Target: a volume per atom of 12.56 Å³ for KNaZn2F6 (Fm-3m), within 0.07 Å³. The pressure is varied, and each run is calculated with PBE in GPAW. Runs can be made at 0, 3, 6, 9 and 12 GPa and at no other settings.

At 0 GPa, the first run yields 13.67 Å³. The current value is too high, and pressure lowers the volume per atom. The search therefore moves to 3 GPa, which yields 13.17 Å³. Fitting a straight line to the last two runs puts the target near 6.7 GPa. At 6 GPa, the nearest available setting, the result is 12.75 Å³. The direction was right, the step too short. A run further on, at 9 GPa, gives 12.39 Å³. The target of 12.56 Å³ lies between the results for 6 GPa and 9 GPa, which are neighbouring settings, yet neither result is within tolerance. The search ends without a match. The nearest result, 12.39 Å³, comes from 9 GPa. Linear interpolation places the target at about 7.6 GPa.